Using GPAW 26.7.0 with PBEsol, we calculate the density of 10 crystals of space group P4/mmm one by one until one comes to 9.2 g/cm³, within 0.2 g/cm³.

We start from the mean atomic mass of each candidate, already available and shown below.

<table>
<tr><th>candidate</th><th>mean atomic mass (u)</th></tr>
<tr><td>TiAlRh2</td><td>70.17</td></tr>
<tr><td>NaAgICl</td><td>73.30</td></tr>
<tr><td>LaIn5Ir</td><td>129.32</td></tr>
<tr><td>HfTiSi2</td><td>70.63</td></tr>
<tr><td>ScAlAs2</td><td>55.45</td></tr>
<tr><td>AlGaRu2</td><td>74.71</td></tr>
<tr><td>TiTaIr2</td><td>153.31</td></tr>
<tr><td>Cs4SnPbCl12</td><td>71.28</td></tr>
<tr><td>CsNaF2</td><td>48.47</td></tr>
<tr><td>NaLaTa2O6</td><td>61.98</td></tr>
</table>

For crystals of space group P4/mmm, earlier results link a higher mean atomic mass to a higher density in most cases. Candidates are picked with this in mind. Starting with Cs4SnPbCl12, we obtain 3.8 g/cm³. Too low. The next choice is LaIn5Ir, whose mean atomic mass of 129.32 u is higher, and its result is 9.2 g/cm³. This crystal falls within the tolerance and is therefore the match. The search took two runs.